**Adjusting the thickness of a film with (110) faces to reach a target mean nearest-neighbour distance in AlN (zinc blende)**

At which thickness of a film with (110) faces does the mean nearest-neighbour distance of AlN (zinc blende) reach 1.869 Å? We allow a tolerance of 0.002 Å and find the answer with RPBE calculations in GPAW. Before we look for an answer, keep in mind that calculations can only be run at a fixed set of settings, namely 6.2, 7.8, 9.3 and 10.9 Å.

As a starting point we choose 6.2 Å, and the calculation gives 1.849 Å.

A value that is too low at an extreme setting narrows the search a good deal: only the settings on one side are left. Following this, we move on to 7.8 Å. The calculation gives 1.868 Å.

This is within the tolerance, so we stop. In total the search needed two runs.